The biaxial strain in the (001) plane is sought at which the density of TiNbSi4 (Pmma) comes to 4.75 g/cm³, to within 0.01 g/cm³. Runs use PET-OMat-S with UPET. The answer is limited to the computed settings, which are -4.5, -3, -1.5 and 0 %.

The search begins at -1.5 % with a result of 4.83 g/cm³.

The value so far is too high. Since stretching a crystal usually lowers its density, the next run uses 0 %, which gives 4.75 g/cm³.

This is within the tolerance of the target, and the search ends after two runs.